Effect of strain along [0001] under uniaxial stress on the mean nearest-neighbour distance of Al4InAs3P2 (R3m)

The strain along [0001] under uniaxial stress is varied until the calculated mean nearest-neighbour distance of Al4InAs3P2 (R3m) comes within 0.0010 Å of 2.4345 Å. All runs use PET-OMAD-S in UPET. Runs are restricted to the settings -1, 0, +1 and +2 %.

The first run, at +1 %, gives 2.4403 Å. At this stage the result was too high. It is known that stretching a crystal usually moves its atoms apart. Accordingly, the search moved to −1 %, where the calculated value was 2.4267 Å.

Drawing a straight line through the two latest results gives about +0.1 % for the target. The run is made at 0 %, the nearest available setting, and yields 2.4341 Å. This result lies within the tolerance, and the search ended.